We're searching for the biaxial strain in the (001) plane that gives Li2CO3 (C2/c) a minimum direct gap of 5.02 eV, plus or minus 0.01 eV, by running PBEsol in VASP at several settings. Runs exist for 0, +0.8, +1.6 and +2.4 %. Those are the only settings we can pick from.

The first run, at 0 %, gives 5.13 eV. So the opening run was at the edge of the range, and it gave too high a value. There is no room to go further out, which means every remaining candidate is on one side. We take +1.6 % next and get 5.05 eV. A straight line through the last two results hits the target at roughly +2.20 %. The nearest setting to that is +2.4 %, which gives 5.02 eV. At +2.4 %, with 5.02 eV, we're within the tolerance, and we can stop after three runs.